Among 12 crystals of space group P3 we look for a crystal whose formation energy is -1.873 eV/atom to within 0.080 eV/atom. Each candidate is calculated separately with PBE, using CP2K. Values of mean nearest-neighbour distance, known from earlier calculations, are as follows for each candidate.

```
candidate,mean nearest-neighbour distance (Å)
Zr2HfW3N6,2.095
ZrSi2GeO8,1.668
ZrHf2W3N6,2.093
ZrSiGe2O8,1.719
WSiGe2O8,1.719
Si2GeSnO8,1.665
LaYBr3Cl3,2.888
HfSiGe2O8,1.716
HfSi2GeO8,1.664
Si2GePbO8,1.677
Zn6Te4SeS,2.520
Cd6Te4SeS,2.725
```

Among crystals of space group P3, earlier results show a common trend: the larger the mean nearest-neighbour distance, the higher the formation energy, in most cases. This trend directs the search. We start with HfSi2GeO8, which gives -2.540 eV/atom. This is too low, so a crystal with a larger mean nearest-neighbour distance is taken next: ZrHf2W3N6, with 2.093 Å. It gives -1.138 eV/atom. A candidate with a smaller mean nearest-neighbour distance should bring the value down. The next one is Si2GeSnO8, whose mean nearest-neighbour distance is 1.665 Å, and it gives -1.985 eV/atom. The result is below the target. The next candidate should have a larger mean nearest-neighbour distance, and WSiGe2O8 (mean nearest-neighbour distance 1.719 Å) gives -1.845 eV/atom. This matches the target of -1.873 eV/atom within the tolerance. The crystal sought has been found.